A target band gap among crystals that contain germanium

Let's find which of 8 crystals that contain germanium reaches a band gap of 0.576 eV, within 0.100 eV. The band gap of each candidate comes from r2SCAN in VASP 6.6.1, one at a time. Before these calculations, the crystal structures had already been relaxed with PBE. The mean atomic mass of every candidate is known in advance, so here it is.

| candidate | mean atomic mass (u) |
|---|---|
| Ti2Ni2Si3Ge (Pm) | 46.3 |
| Ni2SiGe (Pmc2_1) | 54.5 |
| BaInNi2Ge (I4mm) | 88.4 |
| Zr2SiGeO8 (Cmm2) | 34.3 |
| Sc2GeSnO6 (R3) | 37.7 |
| MnGeS2 (C2/m) | 47.9 |
| Si3GeC2 (Pm) | 30.2 |
| Si3GeO8 (P2/m) | 23.7 |

For crystals that contain germanium, the mean atomic mass and the band gap have mostly moved in opposite directions in earlier results: a higher mean atomic mass, a smaller band gap. That tells us where to look next.

For the first run we take Zr2SiGeO8 and get 2.994 eV. Since that's too high, we look for a higher mean atomic mass. For Ni2SiGe the mean atomic mass is 54.5 u, and the result is 0.000 eV. A straight line through the last two results puts the target at a mean atomic mass of about 50.6 u. Of the crystals left, MnGeS2 comes nearest with 47.9 u, and it gives 0.537 eV. This result falls within the tolerance, which makes this crystal the one being looked for.